Setting the minimum direct gap of CsCdBr3 (P6_3/mmc) through adjustment of the shear strain between [11-20] and [1-100]

The question addressed here is which shear strain between [11-20] and [1-100] gives CsCdBr3 (P6_3/mmc) a minimum direct gap of 2.76 eV, to within 0.01 eV. Runs are carried out with PBEsol in VASP 6.6.1. Only the settings 0, +1.8, +3.6 and +5.4 % are available for these runs.

Starting at 0 % yields 2.82 eV. The first run was made at one end of the range of settings, and its value came out too high. Only settings on one side of it therefore remain, so +3.6 % was run next, giving 2.75 eV. With this the target of 2.76 eV is met to within tolerance, and no further runs are needed.